Which of 10 crystals that contain indium has a band gap of 1.165 eV, within 0.070 eV? We calculate the band gap one candidate at a time with rSCAN in VASP 6.6.1. The geometries used here come from earlier relaxations with PBEsol. The mean atomic mass is already known for each candidate and is listed below.

| candidate | mean atomic mass (u) |
|---|---|
| InBi2N3 (Immm) | 95.8 |
| GaIn4Sb5 (Imm2) | 113.8 |
| ScGa2InO6 (R3) | 39.5 |
| In2AsBr3 (P4/mmm) | 90.7 |
| Sc2In2Te3Se3 (Imm2) | 93.9 |
| AlInP2 (P3m1) | 50.9 |
| AlIn2Sb2As (P3m1) | 95.8 |
| GaIn4P5 (Imm2) | 68.4 |
| Ga2In4Sb3AsP2 (P1) | 91.7 |
| InCuO (Cmme) | 64.8 |

Since earlier results for crystals that contain indium mostly pair a higher mean atomic mass with a smaller band gap, we choose candidates accordingly.

We start with Ga2In4Sb3AsP2, which gives 0.383 eV.

Since the value falls short, we try GaIn4P5, whose mean atomic mass is lower at 68.4 u. It gives 1.192 eV.

This crystal fits the search, and no further candidates need to be checked.